To find the pressure at which AlGa6InSb8 (F-43m) had a density of 5.354 g/cm³, within 0.010 g/cm³, a series of PET-MAD-S 1.6 calculations was run in UPET. The calculations were restricted to the settings 0, 0.5, 1, 1.5 and 2 GPa, and no other values were accessible.

A first run was made at 0.5 GPa and gave 5.408 g/cm³. At this stage the result was too high. It is known that pressure raises the density, so the search moved to 0 GPa. There the value was 5.353 g/cm³. Since this fell within the tolerance, the search stopped after two runs.